# Search over the thickness of a film with (10-11) faces for a desired band gap of CaZn2Sb2 (P-3m1)

Which thickness of a film with (10-11) faces gives CaZn2Sb2 (P-3m1) a band gap of 0.321 eV, within 0.020 eV? To find out, we ran PBE calculations in the unnamed code at several settings. The calculations are restricted to the following settings: 3.5, 6.9, 10.4 and 13.8 Å.

The initial setting is 10.4 Å, and it gives 0.439 eV.

This is too high, and a single run does not show which way to go. A second run at 13.8 Å gives 0.335 eV.

The search is therefore complete after two runs.